Let us ask at what strain along [001] under uniaxial stress the volume per atom of AlAs (zinc blende) equals 23.05 Å³, allowing a tolerance of 0.01 Å³. The answer comes from calculations with PBEsol, made in GPAW 26.7.0. Calculations are available only at the following settings: -1.6, -0.8, 0, +0.8 and +1.6 %.

The search starts at 0 %, where the calculation gives 22.96 Å³.

The value so far is too low. Since stretching a crystal usually gives it more volume, the next setting lies on the side that corrects this, and it is +1.6 %. It gives 23.09 Å³.

Drawing a straight line through the last two results, we expect the target at about +1.11 %. The closest setting we can use is +0.8 %. It gives 23.03 Å³.

Between the results for +0.8 % and +1.6 %, which are neighbours among the available settings, lies the target of 23.05 Å³. Neither result falls within the tolerance, so no setting satisfies the search. The nearer is +0.8 %, giving 23.03 Å³, and a straight line between the two results would reach the target at about +1.07 %.